Goal: find the biaxial strain in the (001) plane at which the density of SiGeSn2 (P-4m2) equals 4.92 g/cm³ to within 0.01 g/cm³. Method: GFN1-xTB calculations in tblite 0.8.0. Only the following settings can be used in a run: 0, +1.2, +2.4 and +3.6 %.

We start at 0 %. The result is 5.03 g/cm³. At this point the result is too high. It is known that stretching a crystal usually lowers its density. Applying this, the next setting is +1.2 %, and the run gives 4.98 g/cm³. A straight line through the last two runs reaches the target at about +2.6 %. The nearest available setting is +2.4 %, and it gives 4.95 g/cm³. The linear estimate from the last two runs is about +3.6 %. At +3.6 %, the nearest available setting, the result is 4.92 g/cm³. The value is close enough to the target of 4.92 g/cm³, so no further run is needed.

Here are all the runs from the steps above, in the order in which they were made.

| strain (%) | density (g/cm³) |
|---|---|
| 0 | 5.03 |
| 1.2 | 4.98 |
| 2.4 | 4.95 |
| 3.6 | 4.92 |